The target is a volume per atom of 21.39 Å³ ± 1.00 Å³. Among 10 crystals of space group Pa-3, candidates are calculated one by one using r2SCAN+D3(BJ) (unnamed code). The mean atomic mass of each candidate is known beforehand and listed below.

| candidate | mean atomic mass (u) |
|---|---|
| Te2C | 89.07 |
| LaTe2 | 131.37 |
| GeN2 | 33.55 |
| SiSe2 | 62.01 |
| RuS2 | 55.06 |
| ZrTe2 | 115.47 |
| IrO2 | 74.74 |
| HfS2 | 80.87 |
| PtS2 | 86.40 |
| N | 14.01 |

The selection is guided by earlier results for crystals of space group Pa-3: in these, mean atomic mass and volume per atom mostly increase together. The first calculation, for SiSe2, yields 19.14 Å³. The value falls short of the target. IrO2, whose mean atomic mass is higher at 74.74 u, is calculated next. It gives 9.62 Å³. For IrO2, the deviation from the target increased against expectation. Mean atomic mass alone does not determine the outcome. As the result is too low, we proceed to ZrTe2, whose mean atomic mass of 115.47 u is higher. The calculation gives 30.09 Å³. Assuming a straight line through the last two results, the target lies at a mean atomic mass of about 98.16 u. Te2C (89.07 u) is closest and yields 36.04 Å³. The result for Te2C moved away from the target, contrary to the rule of thumb, indicating that mean atomic mass is not the only factor. Since the result is too high, the next candidate has a lower mean atomic mass. HfS2, with 80.87 u, gives 20.40 Å³. With this result, the crystal matching the target of 21.39 Å³ is found.